Among 14 crystals of space group Cm, we seek one whose maximum zone-centre phonon frequency without LO shift equals 831.38 cm⁻¹ within 30.00 cm⁻¹. The maximum zone-centre phonon frequency without LO shift is computed with GFN1-xTB in tblite 0.8.0, for a single candidate per run. The following table gives, for each candidate, the volume per atom as found in earlier calculations.

| candidate | volume per atom (Å³) |
|---|---|
| Si5Ge4SnC2 | 19.0 |
| NbSi3Ge2C2 | 15.4 |
| AlGa2In3P6 | 23.9 |
| HfTaSi8C10 | 12.0 |
| Si2Ge7Sn3 | 25.7 |
| Al3Ga3SbAs5 | 23.5 |
| SiGe11 | 24.2 |
| In5AsP3N | 24.6 |
| B3AsPN | 10.4 |
| Ga6SbAs5 | 24.9 |
| Ga5SbAs4 | 25.0 |
| Al4Ga2AsP5 | 21.8 |
| AlB5As3N3 | 10.4 |
| Si4GeSn3 | 25.4 |

Previous results for crystals of space group Cm suggest a rule we can use here: a larger volume per atom mostly comes with a lower maximum zone-centre phonon frequency without LO shift. We pick candidates accordingly. We begin with Si5Ge4SnC2. Result: 695.49 cm⁻¹. The value falls short of the target. A candidate with a smaller volume per atom is NbSi3Ge2C2 (15.4 Å³), and its result is 820.15 cm⁻¹. This crystal is therefore the one we were looking for, and the search ends after two runs.